# La2O3 (P-3m1) and biaxial strain in the (0001) plane: a step-by-step search for a wanted density

The task is to find the biaxial strain in the (0001) plane at which La2O3 (P-3m1) has a density of 6.871 g/cm³, give or take 0.010 g/cm³. We use PBEsol in VASP and try one setting after another. Only -3, -1.5, 0, +1.5 and +3 % are available as settings for the runs, and any answer must be chosen from among them.

The first run is made at 0 % and gives a value of 6.789 g/cm³.
With a value that is too low, we can use what physics tells us to pick the next setting. In this case stretching a crystal usually lowers its density, which points toward −3 %, and that setting gives 6.946 g/cm³.
The last two runs define a straight line that crosses the target at around −1.6 %. At −1.5 %, the closest setting to that, the result is 6.864 g/cm³.
This is close enough to 6.871 g/cm³ to count as a match, so no further runs are needed. In total we made three runs.